## Matching a required mean nearest-neighbour distance within crystals that contain tin

The mean nearest-neighbour distance is to be calculated, candidate by candidate, for 11 crystals that contain tin until one matches 2.05 Å within 0.04 Å. All runs use SevenNet-l3i5 in SevenNet. The table lists each candidate with its known mean atomic mass.

| candidate | mean atomic mass (u) |
|---|---|
| GeSn3O8 (Immm) | 46.4 |
| Mg2Sn (antifluorite) | 55.8 |
| Cd2Sn2TeS3 (Pmmm) | 85.8 |
| Ni2CuAuSn4 (P2/m) | 106.6 |
| SnSeO5 (Pnma) | 39.7 |
| Al2SnO5 (P-1) | 31.6 |
| CoNi3Cu2Sn6 (P-3m1) | 89.5 |
| Sn3N4 (I-43d) | 58.9 |
| Cu2HgSnS4 (I-42m) | 71.8 |
| Co3Cu3Sn2 (R-3m) | 75.6 |
| Si3Ge5Sn2 (R3m) | 68.5 |

Prior data on crystals that contain tin link a higher mean atomic mass with a larger mean nearest-neighbour distance in most cases. This relation directs the search.

The search begins with CoNi3Cu2Sn6. Its calculated mean nearest-neighbour distance is 2.56 Å.

Too high: the next candidate needs a lower mean atomic mass. Sn3N4, at 58.9 u, yields 2.07 Å.

No further candidates need to be examined, since this crystal meets the tolerance.